We are looking for a crystal among 11 crystals that contain calcium with a formation energy of −2.2291 eV/atom, give or take 0.0900 eV/atom. Each candidate is calculated in turn with PBEsol in VASP 6.6.1. The table below lists the mean nearest-neighbour distance for each candidate, as found in earlier calculations.

```
candidate       structure  mean nearest-neighbour distance (Å)
Ca2PI                R-3m                                 2.95
Rb2Ca2SbAs           P4mm                                 3.20
Ca4Li5Al3            P2/m                                 3.01
CaPb2P2             P-3m1                                 2.78
CaPbSb4O12          P-31m                                 2.06
CaRu2PbO6           I-42m                                 2.07
Ca2ReWO6            Fm-3m                                 2.11
SrCa2Zr2Nb2O12       R-3m                                 2.11
Ca2TiPtO6            C2/m                                 2.05
CaY2Se4            spinel                                 2.81
Ca6MgTl              R-3m                                 3.46
```

Among crystals that contain calcium, a larger mean nearest-neighbour distance has mostly gone together with a higher formation energy in earlier results, which helps guide the choice here.

The first candidate is Rb2Ca2SbAs, and its formation energy comes out as −0.8188 eV/atom.

That is too high, so we pick a crystal with a smaller mean nearest-neighbour distance next: Ca2ReWO6, whose mean nearest-neighbour distance is 2.11 Å. It gives −2.2156 eV/atom.

This crystal meets the target of −2.2291 eV/atom within the tolerance, and the search ends.